# Finding the biaxial strain in the (10-10) plane that gives Ga2AsN (P3m1) a desired volume per atom

The aim here is to find the biaxial strain in the (10-10) plane at which Ga2AsN (P3m1) has a volume per atom of 17.210 Å³ to within 0.020 Å³. We address this with PBE in VASP. Runs are available at -1, -0.5, 0, +0.5 and +1 % and at no other settings.

A first run at −0.5 % returns 17.294 Å³. The value so far is too high. Since stretching a crystal usually gives it more volume, the next run moved to −1 %, which gave 17.197 Å³.

That result lies within the tolerance, and no further runs were needed. The search took two runs in total. By interpolation between the runs, the setting for exactly 17.210 Å³ is about −0.933 %.